Tuning the mean nearest-neighbour distance of HfTiVN3 (I4mm) by biaxial strain in the (001) plane

Which biaxial strain in the (001) plane gives HfTiVN3 (I4mm) a mean nearest-neighbour distance of 2.069 Å, to within 0.001 Å? Calculations with MACE-MPA-0 in MACE 0.3.16 are used to find out. Consider only -2.4, -1.2, 0, +1.2 and +2.4 %, since runs at any other setting are not possible here.

The run at 0 % returns 2.066 Å. Too low. To learn which way to move, a second run follows at +1.2 %, giving 2.059 Å. Wrong direction. We try -1.2 % instead, which gives 2.069 Å. The value is accepted. In total, three runs were made.